# Biaxial strain in the (0001) plane required for a given volume per atom of Al3InAs2P2 (R3m)

Question: at which biaxial strain in the (0001) plane does the volume per atom of Al3InAs2P2 (R3m) reach 22.73 Å³, within 0.04 Å³? Calculations with PET-MAD-S 1.6 in UPET 0.3.1 are used to answer it. The settings at which a run can be performed are -2.25, -1.5, -0.75 and 0 %, and no intermediate values are available.

The search starts at 0 %, which gives 22.98 Å³.

The current value is too high. Since stretching a crystal usually gives it more volume, the next run moves to -0.75 %, which gives 22.72 Å³.

This is within the tolerance of the target, and the search stops after two runs.

Interpolation between the runs places an exact value of 22.73 Å³ at about -0.721 %.